## Ru4Si3Ge (R3): adjusting strain along [1-100] under uniaxial stress to reach a wanted density

The question is at which strain along [1-100] under uniaxial stress the density of Ru4Si3Ge (R3) reaches 8.82 g/cm³, to within 0.01 g/cm³. We answer it by calculation with r2SCAN in the unnamed plane-wave code. The calculations are limited to a fixed set of settings, namely -2.4, -1.2, 0, +1.2 and +2.4 %, and no values in between are available.

Starting at 0 %, we find 8.73 g/cm³.

The value so far is too low. Since stretching a crystal usually lowers its density, the next setting should lie on the side this indicates, and so we take -2.4 %, which gives 8.82 g/cm³.

That lies within the tolerance of the target, so the search ends here.